### Finding the pressure at which MgO (rock salt) reaches a given minimum direct gap

We want to find the pressure that brings the minimum direct gap of MgO (rock salt) to 5.98 eV, with a tolerance of 0.01 eV, using r2SCAN+D4 calculations in VASP. In this exercise the calculations can be carried out only at the settings 0, 1.5, 3 and 4.5 GPa, so the answer must be chosen from among these values.

At 0 GPa, the starting point, the result is 5.80 eV.

With the first setting taken from one end of the range, the value it gives is too low, and so the search can only continue in one direction. Moving on to 1.5 GPa, we obtain 5.89 eV.

A linear estimate from the last two points puts the target at roughly 3.0 GPa, so the next run is at 3 GPa, the nearest setting we can use. It yields 5.98 eV.

This falls within the tolerance, and with it the search ends after three runs in all.